Screening of crystals that contain antimony for effective electron mass

The task is to identify which of 12 crystals that contain antimony has an effective electron mass of 0.756 mₑ, within 0.010 mₑ. The effective electron mass is calculated for one candidate at a time with r2SCAN in the unnamed code. The candidates and their minimum direct gap, as obtained in earlier calculations, are listed in the table below.

```
candidate           minimum direct gap (eV)
Al2GaSb2As (Imm2)                     0.951
Cs3Sb (Fm-3m)                         1.512
Mg2Sb3AsO12 (Cmm2)                    1.851
AlGa2SbP2 (Imm2)                      1.083
Rb2LiSbI6 (Fm-3m)                     2.434
LiTl2SbI6 (Fm-3m)                     2.413
Al4SbAs3 (Cm)                         1.540
Li2NbSbO6 (R-3)                       3.922
Ca6BiSbN2 (Fm-3m)                     0.741
Cs2LiSbI6 (Fm-3m)                     2.421
SbNO (I2_12_12_1)                     1.923
Al5SbAsP3 (R3m)                       1.146
```

For crystals that contain antimony, earlier results indicate that the effective electron mass is mostly larger where the minimum direct gap is larger. This trend is used to select the next candidate.

For Cs3Sb, the first candidate, the calculated effective electron mass is 0.194 mₑ. To raise the result, the next crystal has a larger minimum direct gap: Li2NbSbO6, at 3.922 eV. Its calculation gives 0.757 mₑ. The search is therefore complete, with this crystal as the result after two runs.